### Locating a specified formation energy among crystals of four elements

The task is to find which of 14 crystals of four elements has a formation energy of −2.624 eV/atom, within 0.100 eV/atom. The formation energy is calculated for one candidate at a time with PBEsol in ABINIT. Earlier calculations provide the volume per atom for the candidates as follows.

```
candidate   structure  volume per atom (Å³)
CaY2Te2Se2       P2/m                 30.45
Sr2HfTiO6        I4/m                 12.55
RbKIBr         P4/mmm                 41.99
Sc2GaInS6       P-6m2                 21.59
GaIn4Sb2P3       Imm2                 27.70
Cs2ScAgCl6     P4/mmm                 28.38
TiSi2SnO8          P3                 19.10
BaSrZr2O6        Pmm2                 14.38
K2GeSnO4           C2                 16.90
TiSi2GeO8        Immm                  8.84
Mg2BeCdS4          Cm                 20.73
TiAg4Se2S2       Fmm2                 22.43
Ba2ScNbO6      P4/mmm                 13.80
Zn2Al3InO8       R-3m                 10.22
```

Earlier results for crystals of four elements show that those with a larger volume per atom mostly have a higher formation energy. The search uses this to choose the next candidate.

The search starts with TiAg4Se2S2, which gives −0.428 eV/atom. To lower the result, the search moves to a smaller volume per atom, choosing TiSi2GeO8 (8.84 Å³). Its result is −2.556 eV/atom. That is within the tolerance, which ends the search with this crystal.